We searched for the pressure that brings the density of Mg2Sn (antifluorite) to 3.719 g/cm³ within 0.030 g/cm³, using WC in SIESTA 5.4.2. Runs are available only at 0, 2, 4, 6 and 8 GPa.

First result: 3.861 g/cm³, at 4 GPa.

The value so far is too high. Since pressure raises the density, the next setting is 0 GPa, which gives 3.588 g/cm³.

A straight line through the last two runs reaches the target near 1.9 GPa. The nearest available setting, 2 GPa, gives 3.728 g/cm³.

This lies close enough to the target of 3.719 g/cm³, and the search is complete after three runs.

All runs, in the order made:

```
pressure (GPa),density (g/cm³)
4,3.861
0,3.588
2,3.728
```